**The thickness of a film with (11-20) faces at which NbN (WC type) reaches a given work function**

The runs below search for the thickness of a film with (11-20) faces that gives NbN (WC type) a work function of 4.100 eV, allowing 0.009 eV either way. They were done with PBEsol in VASP. The calculations use structures that had first been relaxed with PBE. The settings covered by the runs are 4.4, 5.9, 7.4 and 8.9 Å. No other settings can be checked with this data.

The first run, at 8.9 Å, gives 4.129 eV. The search started at one end of the available settings. That first value is too high, so the remaining candidates all lie on one side, and 7.4 Å comes next. Its result is 4.106 eV. Since this falls within the tolerance, the search is complete.